Looking among 15 crystals that contain gallium for an effective electron mass of 0.47 mₑ within 0.01 mₑ. Effective electron mass is calculated for one candidate at a time, with LDA in CP2K. Relaxation of the structures was done earlier, with PBE.

From earlier calculations, the candidates have the following minimum direct gaps.

```
candidate        minimum direct gap (eV)
YAlGa2N4 (Cm)                       1.91
Zn3GaInO6 (R3m)                     0.81
Ga5AsP4 (Imm2)                      0.95
Al4GaSb5 (Cm)                       0.82
Ga3InN4 (Pm)                        0.80
GaInO3 (Cm)                         0.99
GaBiO4 (P3_121)                     1.04
AlGaInN3 (Cm)                       1.25
YGa2N3 (P-3m1)                      1.16
AlGa7N8 (Cm)                        1.94
Ga3InN4 (Cm)                        0.82
AlGaIn2O6 (Cm)                      1.31
Al2GaN3 (Pm)                        3.05
Al2GaN3 (P3m1)                      2.78
LaGaO3 (R-3c)                       3.26
```

For crystals that contain gallium, earlier results link a larger minimum direct gap mostly to a larger effective electron mass, which guides the next choice.

The first candidate, Zn3GaInO6, gives 0.16 mₑ. That is too low, so the next candidate has a larger minimum direct gap: Al2GaN3 (Pm), with 3.05 eV. It gives 0.28 mₑ. The value lies below the target, and a candidate with a larger minimum direct gap is taken: LaGaO3 (3.26 eV), which gives 0.47 mₑ. This crystal meets the target of 0.47 mₑ within tolerance. Search ends.